Here's the question. We have 9 crystals that contain hafnium. Which one has a formation energy of -3.44 eV/atom, within 0.10 eV/atom? We calculate the formation energy with LAK in VASP, one candidate at a time.

Here is what earlier calculations give for the mean nearest-neighbour distance of each candidate.

| candidate | structure | mean nearest-neighbour distance (Å) |
|---|---|---|
| HfMoN2 | P-6m2 | 2.22 |
| HfTaC2 | P-6m2 | 2.27 |
| HfTiO4 | R-3m | 2.11 |
| HfSiGeSnO8 | Imm2 | 1.86 |
| Mg2HfTiO6 | R3 | 1.98 |
| ZrHf2TiO8 | P-42m | 2.00 |
| HfW2MoSi5 | Cm | 2.60 |
| Hf3Ti2N5 | I4/mmm | 2.20 |
| HfTaV2Ge2 | P4mm | 2.64 |

We look at earlier results for crystals that contain hafnium. Those with a larger mean nearest-neighbour distance mostly show a higher formation energy. So we choose with that in mind.

1. The first run is Hf3Ti2N5, and it gives -1.82 eV/atom.
2. The value is too high, so we move to a smaller mean nearest-neighbour distance. We take Mg2HfTiO6 (1.98 Å) and get -3.42 eV/atom.

Good. This is the crystal we wanted.